We search for the strain along [11-20] under uniaxial stress that brings the uniaxial stress of Ga2Tl2TeSe3 (P3m1) to 0.5 GPa within 0.1 GPa, using PBE+D3(BJ) in VASP 6.6.1. Runs are available at -2.4, -1.2, +1.2 and +2.4 % and at no other setting.

At −2.4 %, the first calculation yields −1.1 GPa.
With the value too low, the study turns to the side that the physics favours, because more stretching needs more tensile stress. It runs −1.2 % and obtains −0.4 GPa.
A straight line through the two latest points meets the target near +0.3 %. At +1.2 %, the closest available setting, we obtain 0.5 GPa.
The value is close enough to the target, so the search concludes after three runs.